Problem: at which biaxial strain in the (0001) plane does the band gap of SiO2 (P3_121) reach 7.67 eV, within 0.01 eV? We answer this with HSE06@PBE calculations in GPAW 26.7.0. All geometries come from an earlier relaxation with PBEsol. Calculations are available only at the following settings: -2.4, -1.2, 0, +1.2 and +2.4 %.

The first run, at +1.2 %, gives 7.60 eV. Because the result is too low and one run gives no direction, we add a run at 0 %, which yields 7.67 eV. With this result inside the tolerance, the search ends after two runs.